LDA calculations in CP2K 2026.2 are used to identify, among 8 crystals of space group P3m1, a crystal whose effective hole mass equals 0.620 mₑ within 0.020 mₑ. One candidate is calculated at a time. Prior to these calculations, all structures were relaxed with PBEsol. For each candidate, the band gap obtained in earlier calculations is summarised in the table below.

```
candidate	band gap (eV)
Si9GePb2C12	1.80
Sc2GaN3	2.27
Ga2InN3	0.36
ZnSiN2	1.04
AlGa2BP4	0.64
AlGa2As2P	0.79
Al2Ga3InN6	1.17
Mg6SeS5	2.38
```

Earlier results for crystals of space group P3m1 show that a larger band gap mostly goes with a larger effective hole mass, and this trend is used to guide the choice of candidates. Calculation of the first candidate, Ga2InN3, gives 0.309 mₑ. As the result is too low, AlGa2BP4 is calculated next, its band gap of 0.64 eV being larger. It yields 0.296 mₑ. The result for AlGa2BP4 moves away from the target, contrary to the rule of thumb, indicating that band gap alone does not determine the outcome. The search is continued. As the result is too low, AlGa2As2P is calculated next, its band gap of 0.79 eV being larger. It yields 0.148 mₑ. Contrary to expectation, the result for AlGa2As2P departs further from the target. The band gap thus provides only a partial guide, and the search goes on. As the result is too low, Al2Ga3InN6 is calculated next, its band gap of 1.17 eV being larger. It yields 0.630 mₑ. This crystal is therefore the one sought, and the search was ended after four runs.